At which pressure does the lattice parameter c of Al3Pt2 (P-3m1) reach 5.09 Å, within 0.01 Å? We answer this with PBE calculations in VASP. The available runs cover 0, 4, 8, 12 and 16 GPa and no other settings.

The first run, at 0 GPa, gives 5.23 Å.
The current result is too high, and pressure usually shortens the lattice parameters. The next run therefore uses 8 GPa and yields 5.16 Å.
A straight line through the last two runs reaches the target at about 16.0 GPa. The nearest available setting is 16 GPa, which gives 5.10 Å.
This value falls within the tolerance, and the search concludes.